The strain normal to the plane of LiNbO2 (P6_3/mmc) depends on the biaxial strain in the (0001) plane. We seek the setting that gives 0.29 %, within 0.05 %, using calculations with PBEsol in VASP. Only the settings -1.5, -0.75, +0.75 and +1.5 % may be used for runs. Intermediate values are not accessible.

The calculation at +1.5 %, our starting point, gives -0.51 %.

We know from physics that a crystal that is stretched in a plane usually gets thinner across it. With the present value too low, the appropriate next setting is -0.75 %, and the calculation there gives 0.28 %. The result therefore meets the target within the tolerance. In total, two runs were needed.